We search for the biaxial strain in the (100) plane that brings the density of ZrGePb2N4 (Cm) to 8.292 g/cm³ within 0.010 g/cm³, using PBEsol in VASP. We can run calculations only at -3, -2, -1 and 0 %.

At -3 %, the first run yields 8.382 g/cm³. The current result is too high, and stretching a crystal usually lowers its density. The search therefore tries -2 % next and obtains 8.292 g/cm³. The result lies within the tolerance, which ends the search after two runs.